The aim is to identify, among 16 crystals that contain zinc, a crystal with a Debye temperature of 180.7 K within 10.0 K, calculating the Debye temperature of one candidate after another with PBEsol in the unnamed code.

Earlier calculations give the mean nearest-neighbour distance of each candidate, as listed in the table below.

| candidate | mean nearest-neighbour distance (Å) |
|---|---|
| ZnCd3Te2S2 (Cmm2) | 2.51 |
| TiZnN2 (P3m1) | 1.97 |
| Mg2ZnCdO4 (P4/mmm) | 2.20 |
| Ac2ZnGe (Heusler) | 3.32 |
| TiZn3NiSiO8 (R3m) | 1.83 |
| Zn2AlInO5 (P6_3/mmc) | 1.95 |
| ScZnAu (Cmcm) | 2.73 |
| BaZnPdSb2 (P4/nmm) | 2.88 |
| ZnGaAu (half-Heusler) | 2.61 |
| ZnHgSe2 (Pna2_1) | 2.49 |
| ZnPbSeS (P4/mmm) | 2.75 |
| HfZnO3 (R-3) | 2.03 |
| Zn6Te3Se2S (P3m1) | 2.47 |
| ZnCd2Te3 (C2) | 2.70 |
| MgZnCd2TeS3 (Pm) | 2.44 |
| ZnGeN2 (R3m) | 1.87 |

Earlier results for crystals that contain zinc point to a tendency for the Debye temperature to be lower when the mean nearest-neighbour distance is larger, and the search makes use of this. First to be calculated is Zn2AlInO5, which comes out at 464.6 K. That is too high, so a crystal with a larger mean nearest-neighbour distance is chosen next: ScZnAu, whose mean nearest-neighbour distance is 2.73 Å. It gives 262.0 K. A straight line through the last two results puts the target at a mean nearest-neighbour distance of about 3.04 Å. Of the candidates left, BaZnPdSb2 comes nearest, at 2.88 Å, and gives 217.4 K. To bring the result down, a crystal with a larger mean nearest-neighbour distance is needed, and Ac2ZnGe, with a mean nearest-neighbour distance of 3.32 Å, gives 174.0 K. With this the result falls inside the tolerance, which identifies the crystal that was looked for.